The aim is a lattice parameter c of 2.8601 Å for GeO2 (rutile), within 0.0010 Å. The pressure required is searched for with LDA in GPAW 26.7.0. No settings other than 0, 2.5, 5, 7.5 and 10 GPa were considered in the runs.

Starting at 2.5 GPa, a value of 2.8699 Å is obtained. It is known that pressure usually shortens the lattice parameters. As the current value is too high, 7.5 GPa is run next and gives 2.8603 Å. This result lies within the tolerance, so no further runs are made.